### Screening films with (111) faces by electron affinity

Using Quantum ESPRESSO with PBEsol, the electron affinity is calculated for one candidate at a time, to find which of 11 films with (111) faces has a value of 3.98 eV, within 0.10 eV. For each candidate, the band gap has been calculated before, and the values are given in the table below.

```
candidate,crystal structure,film,band gap (eV)
Mg2Si(111),antifluorite,11.0 Å,0.479
Si(111),diamond,"15.8 Å, H-capped",0.780
Si3Br(111),–,"10 Å, H-capped, Br at the surface",0.759
Li2S(111),antifluorite,9.9 Å,3.586
Na2PtH6(111),Fm-3m,12.5 Å,3.619
KNa3O2(111),–,"13 Å, K at the surface",0.613
C(111),diamond,"8.2 Å, H-capped",2.850
Si3H(111),–,"10 Å, H-capped, H at the surface",1.014
SrCl2(111),fluorite,4.0 Å,5.063
Na3AgO2(111),–,"13 Å, Ag at the surface",0.157
Ge3H(111),–,"10 Å, H-capped, H at the surface",0.416
```

Earlier results for films with (111) faces show that those with a larger band gap mostly have a lower value of the electron affinity. This was used to guide the choice of candidates. For the first candidate, Na2PtH6(111), the calculated electron affinity is 2.12 eV. The value is too low. The next choice is therefore Si3H(111), which has a smaller band gap of 1.014 eV, and its result is 3.85 eV. The last two results give a straight line. The target lies at a band gap of about 0.818 eV. Of the candidates left, Si(111) is closest (0.780 eV). It gives 3.93 eV. With this value inside the tolerance, this crystal is the one that was looked for.